### On the choice of biaxial strain in the (001) plane that gives Cd2TeSe (P-4m2) a desired minimum direct gap

This section follows a search for the biaxial strain in the (001) plane that gives Cd2TeSe (P-4m2) a minimum direct gap of 1.201 eV, within 0.006 eV, the minimum direct gap being calculated with HSE06 in VASP. The geometries on which these values rest were obtained earlier by relaxation with PBE. Only the settings -4.5, -3, -1.5 and 0 % are open to calculation, which means that the value in question has to be located within this fixed set.

We begin at 0 %, where the calculation gives 1.266 eV.

The search began at an end of the available settings, where the result proved too high. With every remaining option on the opposite side, the natural next step was -1.5 %, and it produced 1.239 eV.

The last two runs, joined by a straight line, suggest that the target is reached at about -3.6 %. We therefore take -3 %, the nearest setting, and obtain 1.202 eV.

The value is within the tolerance, so the search stops at this point.